Which crystal should we pick? The candidates are 12 crystals that contain cobalt. The goal is a volume per atom of 12.9 Å³, within 0.2 Å³. We compute the volume per atom of each candidate separately, with PBE in VASP.

The table below lists the mean atomic mass of each candidate. These values are already known.

| candidate | structure | mean atomic mass (u) |
|---|---|---|
| HoMn2Co3As3 | Cmcm | 75.15 |
| Sm2Fe15Co2 | Cm | 66.12 |
| NbCoB2 | Pnma | 43.36 |
| CaDyCo3As4 | I4/mmm | 75.45 |
| CoPdSiGe | Pm | 66.52 |
| Sm6Co2Sn | Immm | 126.53 |
| Hf6Co15Ni8 | Fm-3m | 83.60 |
| Y3Ga8CoRh2 | Immm | 77.80 |
| Pr4Co5P5 | Cmcm | 72.37 |
| SmTiCo11 | Imm2 | 65.11 |
| V5Co4As4 | I4/m | 60.78 |
| Co6Ge4C | P6_3/mmc | 59.65 |

Among crystals that contain cobalt, a higher mean atomic mass mostly goes with a larger volume per atom. This guides our choice.

Our first calculation is for Co6Ge4C. It gives 12.5 Å³.

With the result below the target, the search moved to V5Co4As4, whose mean atomic mass is higher at 60.78 u, and obtained 13.1 Å³.

This crystal is the one we were looking for.